**Finding the thickness of a film with (10-10) faces at which ZnSe (wurtzite) attains a chosen band gap**

This section concerns the thickness of a film with (10-10) faces needed for the band gap of ZnSe (wurtzite) to reach 2.872 eV, within a tolerance of 0.050 eV. I ran GLLB-SC calculations in GPAW 26.7.0 at successive settings. Before these calculations, I had relaxed all structures with PBEsol. Calculations can be carried out only at the following settings: 3.5, 6.9, 10.4 and 13.8 Å.

My first run used 6.9 Å and gave a value of 3.268 eV. The result is too high, but one point cannot show the direction of change, so I added a run at 3.5 Å. This gave 3.927 eV. Since the result moved away from the target, I turned to the other side and calculated at 10.4 Å, finding 3.050 eV. The last step moved in the right direction but not far enough, so I went on to 13.8 Å, which gave 2.898 eV. This is close enough to 2.872 eV to fall within the tolerance, so no further runs were needed.